The question was at which biaxial strain in the (010) plane the band gap of Si3SnO8 (Immm) reaches 3.84 eV, to within 0.08 eV. I've tried to answer it with r2SCAN+D3(BJ)-ATM calculations in the unnamed plane-wave code. We can run at -3, -1.5, 0, +1.5 and +3 %, but not at anything in between or beyond those.

To begin with I did a run at 0 % and got 4.63 eV. That is above the target. To see which way the value moves, a second run was needed, and at +1.5 % it gave 4.24 eV.

Drawing a straight line through the last two results gives about +3.0 % for the target. The closest setting I could use was +3 %, and there the result was 3.83 eV. That falls within the tolerance, so no further runs were needed.